## Tuning the volume per atom of Mn3Ni3AsP2 (P-6) by biaxial strain in the (0001) plane

For Mn3Ni3AsP2 (P-6), the biaxial strain in the (0001) plane that gives a volume per atom of 11.15 Å³, within 0.02 Å³, is sought with PBEsol calculations in Quantum ESPRESSO 7.5. Runs can be made at -2.4, -1.2, 0, +1.2 and +2.4 % and at no other settings.

Starting at 0 % gives 11.42 Å³. The value so far is too high. Since stretching a crystal usually gives it more volume, the next run uses -2.4 %, which gives 11.16 Å³. This is within tolerance of the target, 11.15 Å³, and the search ends after two runs.